### Matching a chosen volume per atom within crystals of space group P2/m

Of 14 crystals of space group P2/m, one is sought whose volume per atom is 15.63 Å³, within 0.80 Å³. Runs use PBE+D3 in CP2K, one candidate after another. Each candidate's mean atomic mass is known beforehand. The values are as follows.

```
candidate   mean atomic mass (u)
BaSrBi4O12                    70
GeSn3S8                       57
BaSrSb4O12                    50
NaGaH4O4                      16
SnSeS                         77
MgAl5                         27
GeSn3Te8                     121
LiGaH4O4                      14
BiSbTe3                      143
Ca4SnPbO8                     44
Si2GeSnO8                     31
Al5Cd                         41
Al5In                         42
AlGaCu2O4                     36
```

Earlier results for crystals of space group P2/m show that those with a higher mean atomic mass mostly have a larger volume per atom. This guides the choice here, though the rule is drawn from crystals of space group P2/m only.

LiGaH4O4 is calculated first and gives 7.83 Å³. Since the value is too low, BaSrSb4O12 is chosen for its higher mean atomic mass of 50 u. Its result is 16.17 Å³. This is the crystal in question, and the search ends.